## Finding the biaxial strain in the (001) plane that gives TiNbCu4 (F-43m) a chosen volume per atom

The task: find the biaxial strain in the (001) plane at which the volume per atom of TiNbCu4 (F-43m) comes to 13.680 Å³, within 0.010 Å³. The runs use SevenNet-0 in SevenNet. Each run must use one of the listed settings. These are 0, +1, +2 and +3 %.

At 0 %, the first run gives 13.396 Å³. Our value is too low. Because stretching a crystal usually gives it more volume, the search moves toward +1 %. That run gives 13.493 Å³. By a straight line through the last two points, the target lies at about +2.9 %. The run at +3 %, the nearest setting, gives 13.679 Å³. Close enough. The target of 13.680 Å³ is reached, and the search ends after three runs.